### MoSnO5 (Amm2): mean nearest-neighbour distance against pressure

We look for the pressure that brings the mean nearest-neighbour distance of MoSnO5 (Amm2) to 1.857 Å. A deviation of 0.002 Å is allowed. The method is PBEsol, in the unnamed plane-wave code. We can run the calculation at 0, 5, 10 and 15 GPa only.

First run: 0 GPa. Result: 1.889 Å. So far the value is too high. Since pressure usually brings the atoms closer together, we move to 5 GPa. The result is 1.877 Å. From the last two runs, a straight line puts the target at about 13.3 GPa. The nearest setting is 15 GPa. There we get 1.857 Å. The result is close enough to 1.857 Å. The search ends after three runs.